### The biaxial strain in the (110) plane required for a target density in ZnGeAs2 (I-42d)

At which biaxial strain in the (110) plane does ZnGeAs2 (I-42d) attain a density of 5.399 g/cm³, to within 0.006 g/cm³? This was determined from PBEsol calculations performed with VASP. Calculations are available only at the following settings: -1.5, -1, -0.5 and 0 %.

The first setting, 0 %, gives a value of 5.327 g/cm³.

Because stretching a crystal usually lowers its density, a value that is too low indicates on which side the target lies. The next run was therefore made at −1 % and yielded 5.402 g/cm³. The result is within the tolerance, so no further runs were required.